Using PBE in SIESTA 5.4.2, runs at several settings of the strain along [100] under uniaxial stress are made until the volume per atom of TiSiGe (C2/c) lies within 0.008 Å³ of 15.339 Å³. Calculations are available only at 0, +0.5, +1 and +1.5 %.

The search begins at +1.5 %, with a result of 15.440 Å³. The value so far is too high. Since stretching a crystal usually gives it more volume, the next setting is +1 %, which gives 15.386 Å³. The last two runs, joined by a straight line, point to about +0.56 %. At +0.5 %, the nearest available setting, the result is 15.333 Å³. The result lies within the tolerance, so the search stops here.

The table below lists all runs described above, in the order in which they were performed.

```
strain (%),volume per atom (Å³)
1.5,15.440
1,15.386
0.5,15.333
```